# Screening crystals of space group P4/mmm that contain cobalt for a chosen mean nearest-neighbour distance

Which of 13 crystals of space group P4/mmm that contain cobalt has a mean nearest-neighbour distance of 2.46 Å, within 0.02 Å? The mean nearest-neighbour distance is calculated with MACE-MPA-0 in MACE, one candidate at a time.

Each candidate comes with a known mean atomic mass, listed below.

```
candidate  mean atomic mass (u)
TaNbCo6                   78.43
Fe2CoNi                   57.33
Fe3Co2Ni                  57.35
FeCoSi4                   37.85
Al2Co6C                   46.62
Co2Pt3Rh                 134.34
AlCoCu2                   53.25
Co4Ni4CN                  49.65
CdCoO2                    50.84
KGdCo2O6                  41.02
Co3NiCu4                  61.21
La2Ga8Co                  81.32
ZnFeCo2                   59.77
```

In earlier results for crystals of space group P4/mmm that contain cobalt, mean atomic mass and mean nearest-neighbour distance mostly rise together, a higher mean atomic mass coming with a larger mean nearest-neighbour distance. The next candidate is chosen accordingly.

Calculated first, CdCoO2 gives 2.29 Å. The value is too low, so ZnFeCo2 is tried next for its higher mean atomic mass of 59.77 u. It gives 2.47 Å. That meets the target of 2.46 Å, and the search stops after two runs.